The following question is considered: at which share of N replaced by O is a lattice parameter a of 3.491 Å obtained for MgSnN2 (P3m1), within 0.004 Å? It is answered by calculations with PET-OMat-S in UPET. The settings open to calculation are restricted to 0, 5.56, 12.5 and 25 %.

At 0 %, the first run yields 3.453 Å.

The first run was made at the outermost setting available, and the value it gave lies below the target. Only settings on one side therefore remain, and the next run is made at 12.5 %, which gives 3.492 Å.

With this result the target of 3.491 Å is reached within the tolerance, and the search is ended.